# Screening crystals that contain germanium for a target band gap

Among 16 crystals that contain germanium, a crystal with a band gap of 1.8 eV, within 0.2 eV, was sought. Candidates were calculated one after another using HSE06 in VASP.

The following values of mean nearest-neighbour distance, one per candidate, came from earlier calculations.

```
candidate         structure  mean nearest-neighbour distance (Å)
NiSiGe         half-Heusler                                 2.40
Zn2GePbP4               I-4                                 2.38
Ga2GeS                I-42d                                 2.43
HfGeO4             I4_1/amd                                 1.80
BaGeF6                 R-3m                                 1.93
CdGeAsP                  Cc                                 2.42
GeO2                 P3_121                                 1.74
Be2SiGeAs2P2             P1                                 2.22
CdCu2GeS4             I-42m                                 2.30
GeS2               P4_12_12                                 2.20
ZnGeO3                 Amm2                                 1.80
Mg2TiGeO6              C2/m                                 1.94
Cd4Si3GeAs4P4            P1                                 2.36
Ga4SiGeSe2              I-4                                 2.44
GeSiC2                P-4m2                                 1.91
MgHgGe2As4              I-4                                 2.49
```

Earlier results for crystals that contain germanium showed that those with a larger mean nearest-neighbour distance mostly had a smaller band gap. This guided the choice of candidates.

BaGeF6 was calculated first and gave 8.5 eV.

Since the last result exceeded the target, MgHgGe2As4 was tried next, as its mean nearest-neighbour distance of 2.49 Å was larger. It gave 0.7 eV.

The last two results, joined by a straight line, suggested a mean nearest-neighbour distance of about 2.41 Å. The next run was therefore for CdGeAsP, at 2.42 Å, and gave 1.1 eV.

A straight line through the last two results gave about 2.30 Å for the mean nearest-neighbour distance at the target. The candidate left closest to this was CdCu2GeS4, at 2.30 Å, and it gave 1.7 eV.

This crystal was accepted as the one sought, which ended the search.